Matching a target density of states near the Fermi level within crystals that contain tungsten

I search 9 crystals that contain tungsten for a density of states near the Fermi level of 0.340 states/eV per atom, within 0.010 states/eV per atom, calculating each candidate in turn with r2SCAN in the unnamed code. From earlier calculations I already have the mean nearest-neighbour distance for every candidate:

| candidate | structure | mean nearest-neighbour distance (Å) |
|---|---|---|
| TiWCN | R3m | 2.13 |
| WP | wurtzite | 2.38 |
| WGeC2 | P3m1 | 2.00 |
| NbW2C3 | P-6m2 | 2.20 |
| TaW2CN2 | Amm2 | 2.19 |
| ZrWSiN | R3m | 2.28 |
| VWN2 | P3m1 | 1.89 |
| AlWSe4 | Cmmm | 2.48 |
| ZrVWC2 | R3m | 2.13 |

For crystals that contain tungsten, earlier results link a larger mean nearest-neighbour distance to a higher density of states near the Fermi level in most cases. I pick candidates with this in mind.

My first run is for WGeC2, and the result is 0.220 states/eV per atom. That is too low, so I take a crystal with a larger mean nearest-neighbour distance next: TiWCN, whose mean nearest-neighbour distance is 2.13 Å. It gives 0.313 states/eV per atom. The straight line through the last two results crosses the target at a mean nearest-neighbour distance near 2.17 Å. The nearest candidate still open is TaW2CN2, with 2.19 Å, and its result is 0.342 states/eV per atom. This crystal meets the target, and I end the search.